We're looking among 15 crystals with the Heusler structure that contain silver for one with a minimum optical phonon frequency of 101.1 cm⁻¹, to within 2.0 cm⁻¹. We work through them one by one, using PBEsol in GPAW 26.7.0. Earlier calculations give us the mean nearest-neighbour distance for each candidate, listed here:

| candidate | mean nearest-neighbour distance (Å) |
|---|---|
| Cd2AgAu | 2.865 |
| AgAuPd2 | 2.739 |
| ScGaAg2 | 2.812 |
| Ag2AuSn | 2.885 |
| AlNi2Ag | 2.543 |
| Li2AgSn | 2.785 |
| AgPd2Bi | 2.842 |
| CdAg2Au | 2.829 |
| CuAg2Sn | 2.806 |
| LiAgPd2 | 2.675 |
| LiGa2Ag | 2.737 |
| LiAg2Sb | 2.874 |
| Li2InAg | 2.773 |
| CdAg2Sn | 2.943 |
| KAg2Sb | 3.081 |

Looking at earlier results for crystals with the Heusler structure that contain silver, we see that a larger mean nearest-neighbour distance usually comes with a lower minimum optical phonon frequency. That tells us where to look.

Starting with CdAg2Sn, the result is 73.3 cm⁻¹. Too low. Next is CdAg2Au, whose mean nearest-neighbour distance is smaller at 2.829 Å, and it gives 101.2 cm⁻¹. This crystal fits, and the search ends after two runs.